# Searching among crystals that contain gallium for a chosen minimum direct gap

Which of 11 crystals that contain gallium has a minimum direct gap of 2.4 eV, within 0.1 eV? To answer this, the minimum direct gap of one candidate after another is calculated with PBE+rVV10L in VASP 6.6.1. The calculations start from structures that had previously been relaxed with PBEsol. The mean atomic mass of each candidate is known beforehand and appears in the table below.

| candidate | mean atomic mass (u) |
|---|---|
| Sr3NbGaO7 (I4mm) | 45 |
| ScGa2InO6 (P-3m1) | 40 |
| Al2GaInS5O (P1) | 41 |
| AlGa2As3 (Imm2) | 65 |
| Ga2InP3 (C222) | 58 |
| GaCuSe2 (I-42d) | 73 |
| Zn2GaCuS4 (I-42m) | 49 |
| Ti2GaTlS6 (Pmm2) | 56 |
| AlGaInAs3 (Imm2) | 73 |
| AlGa2SbAs2 (Imm2) | 73 |
| Ga2InN3 (C222) | 49 |

Among crystals that contain gallium, a higher mean atomic mass has mostly gone together with a smaller minimum direct gap in earlier results, and the search uses this as a guide. We begin with Al2GaInS5O, for which the calculation gives 1.6 eV. The value is below the target. The next candidate therefore has a lower mean atomic mass: ScGa2InO6, at 40 u, gives 2.4 eV. This is the crystal the search was looking for, so no further candidates need to be checked.